The aim is to find, among 15 crystals that contain sulfur, one with an effective electron mass of 0.39 mₑ, give or take 0.02 mₑ. Candidates are calculated one by one with LDA in VASP 6.6.1. Before these calculations, the crystal structures were relaxed with PBE.

Earlier calculations already give the minimum direct gap of each candidate:

\begin{tabular}{lrr}
\hline
candidate & structure & minimum direct gap (eV) \\
\hline
Zn2Cd3HgS6 & P3m1 & 0.497 \\
Na2SO & P31m & 1.363 \\
ZnCd4S5 & Imm2 & 0.887 \\
Zn2CdSe2S & Cm & 0.738 \\
Na5LiS6 & Amm2 & 1.499 \\
KIn2AgS4 & I-4 & 0.839 \\
Zn5TeSe3S & Imm2 & 0.749 \\
ZnPbSeS & R3m & 1.309 \\
Li2TaNbS6 & R3 & 0.870 \\
Y2SO2 & P-3m1 & 3.136 \\
Al3GaS6 & R3 & 1.938 \\
CsS2O6 & R-3m & 0.814 \\
Zn3CdSeS3 & Cm & 1.213 \\
HfS2O6 & Pa-3 & 3.863 \\
KNaH2S2 & Pm & 2.562 \\
\hline
\end{tabular}

Among crystals that contain sulfur, a larger minimum direct gap has mostly gone with a larger effective electron mass in earlier results. That is used here to pick candidates.

The first candidate is Zn2CdSe2S, with an effective electron mass of 0.08 mₑ. Below target. Next is Al3GaS6, chosen for its larger minimum direct gap (1.938 eV), and it gives 0.67 mₑ. A linear estimate from the last two results points to a minimum direct gap of about 1.369 eV. The closest remaining candidate is Na2SO (1.363 eV), which gives 0.46 mₑ. Joining the last two results with a straight line suggests a minimum direct gap near 1.171 eV. Among those left, Zn3CdSeS3 is nearest with 1.213 eV. It comes out at 0.12 mₑ. Since the value falls short, we turn to ZnPbSeS, with a larger minimum direct gap of 1.309 eV. The result is 0.27 mₑ. The results so far, together with the search rule, narrow the wanted minimum direct gap to between 1.309 eV and 1.363 eV. Unfortunately, no candidate left to try falls there, so the search ends here. The closest value we saw was 0.46 mₑ, for Na2SO.